Among 11 crystals that contain carbon, which has a shear modulus of 90.38 GPa? We accept a deviation of 4.00 GPa. The shear modulus comes from PET-OMAD-S calculations in UPET 0.3.1, one candidate at a time.

The formation energy of every candidate is known from earlier calculations. The table lists them.

```json
[
  {"candidate": "ZrC (rock salt)", "formation energy (eV/atom)": -0.94},
  {"candidate": "HfTaWC3 (P3m1)", "formation energy (eV/atom)": -0.56},
  {"candidate": "TaNb2MoC2 (P3m1)", "formation energy (eV/atom)": -0.48},
  {"candidate": "YRh3C (Pm-3m)", "formation energy (eV/atom)": -0.54},
  {"candidate": "TaWC (P3m1)", "formation energy (eV/atom)": -0.37},
  {"candidate": "HfNbWC3 (P3m1)", "formation energy (eV/atom)": -0.54},
  {"candidate": "Hf4Ti2C3N3 (Pm)", "formation energy (eV/atom)": -1.50},
  {"candidate": "TaNbWC3 (I4mm)", "formation energy (eV/atom)": -0.37},
  {"candidate": "TaV3C4 (Cmmm)", "formation energy (eV/atom)": -0.54},
  {"candidate": "Ge2C (Fd-3m)", "formation energy (eV/atom)": 0.82},
  {"candidate": "VWC (I-4m2)", "formation energy (eV/atom)": -0.21}
]
```

Earlier results for crystals that contain carbon link the two properties: a higher formation energy usually means a lower shear modulus. We use this to choose.

We start with TaNbWC3, which gives 143.50 GPa. The value is too high. Next comes Ge2C, whose formation energy is higher, at 0.82 eV/atom. It gives 57.35 GPa. The value is too low. Next comes VWC, whose formation energy is lower, at -0.21 eV/atom. It gives 92.70 GPa. This is the crystal we looked for.